The target for Si2GeO6 (C222) is an in-plane stress of 1.051 GPa, within 0.200 GPa. The setting to find is the biaxial strain in the (001) plane, and CHGNet 0.3.0 calculations in the chgnet package are used for it. The choice is limited to -2.4, -1.2, +1.2 and +2.4 %. Settings in between can't be run.

The first run, at -1.2 %, gives -1.198 GPa. We are too low at the moment. Since more stretching needs more tensile stress, +1.2 % is the sensible next step. It comes out at 1.170 GPa. This meets the target, and we stop.